Which of 15 crystals that contain aluminium has a formation energy of −0.2543 eV/atom within 0.0500 eV/atom? The formation energy is calculated with mBEEF in VASP, one candidate at a time. Earlier calculations give the following values of mean nearest-neighbour distance for the candidates.

\begin{tabular}{lrr}
\hline
candidate & structure & mean nearest-neighbour distance (Å) \\
\hline
ZnAl2Te4 & P-42m & 2.642 \\
Al5Mo & P6\_322 & 2.730 \\
ZnAlPS & R3m & 2.317 \\
HfAlIrRu & F-43m & 2.682 \\
Al10WMo & P321 & 2.726 \\
Ta2Al3Pt & R-3m & 2.616 \\
Al5Ir & Pmmm & 2.649 \\
LiAlS2 & P6\_3/mmc & 2.272 \\
AlAu2 & I4/mmm & 2.711 \\
Li2Al2SeS3 & C2 & 2.312 \\
Al5Ru & Pmmm & 2.590 \\
MgHfAl2O6 & R3 & 1.899 \\
Nb6AlIn & Pm-3 & 2.610 \\
Al2CdTe4 & P-42m & 2.673 \\
AlIn3N4 & P-43m & 2.008 \\
\hline
\end{tabular}

Previous results for crystals that contain aluminium link a larger mean nearest-neighbour distance mostly to a higher formation energy, and the choice is based on this.

We start with ZnAl2Te4, whose formation energy comes out as −0.5591 eV/atom. Being too low, the result calls for a larger mean nearest-neighbour distance. Al5Mo, with 2.730 Å, gives −0.2760 eV/atom. Al5Mo gives −0.2760 eV/atom, which meets the target of −0.2543 eV/atom after two runs.